The task is to find a crystal with a defect formation energy of 0.752 eV, within 0.080 eV, among 9 cobalt vacancies in crystals that contain nickel. Calculations run one by one with PBE in VASP 6.6.1.

For each candidate, the maximum shift of a host atom is already known from earlier calculations. The values are:

| candidate | crystal structure | defect | max. shift of a host atom (Å) |
|---|---|---|---|
| Fe3Co2Ni | Cmmm | Co vacancy, cell of 23 atoms | 0.156 |
| Al3Co2Ni | P-3m1 | Co vacancy, cell of 35 atoms | 0.085 |
| Co2NiSi6 | P-3m1 | Co vacancy, cell of 35 atoms | 0.188 |
| Al2CoNi | Imm2 | Co vacancy (site 3 of 3), cell of 23 atoms | 0.072 |
| CoNiB2 | Amm2 | Co vacancy, cell of 23 atoms | 0.119 |
| Co3NiSi8 | Cmmm | Co vacancy (site 1 of 2), cell of 23 atoms | 0.080 |
| Al5Co4Ni | P4/m | Co vacancy, cell of 29 atoms | 0.092 |
| Fe2Co2NiPt | P4mm | Co vacancy (13-fold site), cell of 23 atoms | 0.080 |
| CoNiSi4 | R-3m | Co vacancy, cell of 23 atoms | 0.141 |

The search relies on earlier results for cobalt vacancies in crystals that contain nickel. In these, the defect formation energy is mostly higher where the maximum shift of a host atom is larger. Starting candidate: the Co vacancy in Co2NiSi6, with 2.583 eV. Too high. So the next pick has a smaller maximum shift of a host atom. The Co vacancy in CoNiB2, with 0.119 Å, gives 1.667 eV. The result is above the target. The Co vacancy in Fe2Co2NiPt has a smaller maximum shift of a host atom (0.080 Å) and is tried next. It gives 1.103 eV. The value is too high, so the search moves to a smaller maximum shift of a host atom. The Co vacancy in Al2CoNi has 0.072 Å, and its result is 0.762 eV. This is the crystal the search was for. The search ends.